# Determination of the strain along [110] under uniaxial stress that sets the density of Mg2Pb (antifluorite)

The task is to find the strain along [110] under uniaxial stress at which the density of Mg2Pb (antifluorite) reaches 5.190 g/cm³, within 0.007 g/cm³. This is determined by calculations with PET-OMat-S in UPET. Settings other than -2, -1, 0, +1 and +2 % cannot be run.

The search starts at 0 %, with a result of 5.146 g/cm³.
The current result is too low. Since stretching a crystal usually lowers its density, the next run uses -1 %, on the side this indicates. It gives 5.177 g/cm³.
The target has not yet been reached in this direction, and -2 % is tried next. The result is 5.212 g/cm³.
Settings -2 % and -1 % are adjacent among those available, and the target of 5.190 g/cm³ lies between their results. Neither result is within the tolerance. The closest is that of -1 %, at 5.177 g/cm³. Linear interpolation between the two results reaches 5.190 g/cm³ at about -1.4 %.

All runs are summarised below in the order of execution.

\begin{tabular}{lr}
\hline
strain (\%) & density (g/cm³) \\
\hline
0 & 5.146 \\
-1 & 5.177 \\
-2 & 5.212 \\
\hline
\end{tabular}